**Which of the crystals that contain copper meets a target density**

Here we search 11 crystals that contain copper for a density of 4.49 g/cm³, to within 0.30 g/cm³. Each candidate is calculated in turn with PET-OMAD-S, using UPET 0.3.1.

Already known for all candidates is the mean atomic mass, listed below.

\begin{tabular}{lr}
\hline
candidate & mean atomic mass (u) \\
\hline
CuPtMo6 (Pm-3) & 104.29 \\
Sc2ZnCuSi4 (P-4m2) & 41.40 \\
InCu6Sn (P4/mmm) & 76.85 \\
AlCu2Ag2 (R3m) & 73.96 \\
Mg3Cu3Ag2 (C222) & 59.91 \\
Zn2InCuS4 (I-42m) & 54.67 \\
LuTlCu2 (Heusler) & 126.61 \\
BaCaCu2O4 (Amm2) & 46.06 \\
KLiCu2Te2 (P-3m1) & 71.39 \\
Cu6AuPt (Fm-3m) & 96.67 \\
AlCu3 (Pmmn) & 54.41 \\
\hline
\end{tabular}

Earlier results for crystals that contain copper show that those with a higher mean atomic mass mostly have a higher density, which helps guide the choice.

For the first candidate, AlCu2Ag2, the calculated density is 8.51 g/cm³. Too high, so the next pick has a lower mean atomic mass. That is Sc2ZnCuSi4, at 41.40 u, and it comes out at 4.52 g/cm³. That is a match, which ends the search after two runs.